## Picking one of the crystals of four elements by its formation energy

Among 15 crystals of four elements, one with a formation energy of −1.8495 eV/atom is wanted. Results within 0.1000 eV/atom count as a match. The formation energy comes from PBEsol calculations in VASP, done for one candidate after another.

For each candidate, the volume per atom is already known from earlier work. The table shows these values.

\begin{tabular}{lrr}
\hline
candidate & structure & volume per atom (Å³) \\
\hline
MgGeSbAs & P1 & 27.76 \\
VCrCN & P4/mmm & 8.41 \\
Ga8Bi2SbP5 & R3m & 23.75 \\
TiTaNbAl9 & Cm & 15.61 \\
Al4NiRhRu2 & Pmm2 & 12.84 \\
Si7GeSn2C2 & Cm & 18.19 \\
Ba2TiMoO6 & Fm-3m & 12.72 \\
CdHgSeS & R3m & 26.85 \\
Y2Sc4AlN7 & I4mm & 11.89 \\
ZrTiNb2O8 & Pmm2 & 10.37 \\
In8Te3SeS4 & Cmm2 & 27.07 \\
ZrHfSn2S8 & C2/m & 22.96 \\
Ba3HfAl2O8 & Cm & 13.18 \\
Ba2IrBiO6 & Fm-3m & 15.17 \\
Zr2Ti2CoPt & C2/m & 16.52 \\
\hline
\end{tabular}

Earlier results for crystals of four elements show a trend. Those with a larger volume per atom mostly have a higher formation energy. We use this to guide the choice.

The first crystal to be calculated is Ga8Bi2SbP5. It gives −0.1493 eV/atom. Since the value is too high, the search moves to a smaller volume per atom. The next candidate is Ba3HfAl2O8, with 13.18 Å³. It gives −3.0576 eV/atom. Following a linear estimate, the target should lie at a volume per atom of about 17.57 Å³. No remaining crystal is closer to this than Si7GeSn2C2, at 18.19 Å³. Its result is 0.3225 eV/atom. A straight line through the last two results puts the target at a volume per atom of about 14.97 Å³. Of the remaining candidates, Ba2IrBiO6 comes nearest, with 15.17 Å³. It gives −1.8199 eV/atom. This crystal meets the target. No further candidates need to be checked.